On the dependence of the ionisation energy of InTe (single layer) on biaxial strain in its plane

The question taken up next concerns InTe (single layer): which biaxial strain in its plane gives it an ionisation energy of 5.582 eV, to within 0.005 eV? It is settled by calculations with LDA in CP2K 2026.2. Calculations are available at 0, +0.5, +1 and +2 % and at no other settings.

We begin at 0 %, where the calculation yields 5.617 eV. The first run was placed at one end of the range of settings, and its result came out too high. Only settings on one side are left to try, so the search moves to +0.5 %, which gives 5.593 eV. Since the value moved towards the target without getting there, +1 %, further in the same direction, is tried next and gives 5.569 eV. The neighbouring settings +0.5 % and +1 % bracket the target of 5.582 eV, yet neither result lies within the tolerance. The closer of the two is +0.5 %, with 5.593 eV. A straight line between the two results reaches the target at about +0.73 %.